The volume per atom of Sr2HgB2O6 (R-3m) should come to 12.720 Å³, within 0.020 Å³. Calculations in VASP 6.6.1 with r2SCAN show at which biaxial strain in the (0001) plane this happens. Runs are possible only at -3, -2, -1 and 0 %.

Starting at 0 %, the calculation returns 13.153 Å³. Because stretching a crystal usually gives it more volume, a value that is too high calls for a step toward -2 %. That run yields 12.860 Å³.

The linear estimate from the last two runs is about -3.0 %. We run at -3 %, the closest available setting, and get 12.713 Å³. This meets the target of 12.720 Å³ within the tolerance, and the search stops.